## Selection from crystals of space group I4/mmm that contain oxygen by elastic constant C33

The elastic constant C33 is calculated with SevenNet-l3i5 in SevenNet for one candidate at a time, until one of 16 crystals of space group I4/mmm that contain oxygen gives 103 GPa within 7 GPa. The mean nearest-neighbour distance of each candidate is known from earlier calculations and is listed below.

| candidate | mean nearest-neighbour distance (Å) |
|---|---|
| Na2BeO2 | 1.813 |
| In2TeO2 | 2.426 |
| Ce2CuO4 | 2.205 |
| Na2PbO2 | 2.250 |
| Zr2TiN2O | 2.225 |
| Ca5Te4O | 2.808 |
| Mg4Sb2O | 2.394 |
| Ca5Se4O | 2.709 |
| Sr4Sb2O | 2.864 |
| Mg4CdO5 | 2.108 |
| K2Na2I2O | 2.616 |
| Eu3In2O5F2 | 2.299 |
| Mg3Cu2O5 | 2.114 |
| LaMg2PO2 | 2.300 |
| Ce2AuO4 | 2.270 |
| Ba5Se4O | 3.072 |

The choice is guided by a trend seen in earlier results for crystals of space group I4/mmm that contain oxygen: as the mean nearest-neighbour distance rises, the elastic constant C33 mostly falls. The first candidate is Zr2TiN2O, with an elastic constant C33 of 548 GPa. The result is too high. Sr4Sb2O, whose mean nearest-neighbour distance is larger at 2.864 Å, follows and gives 60 GPa. A straight line through the last two points meets the target at a mean nearest-neighbour distance of about 2.808 Å. The nearest remaining crystal is Ca5Te4O (2.808 Å), which gives 65 GPa. Too low. A smaller mean nearest-neighbour distance is chosen next, that of Ca5Se4O (2.709 Å), which yields 97 GPa. The search among the crystals ends here, since this one fulfils the condition.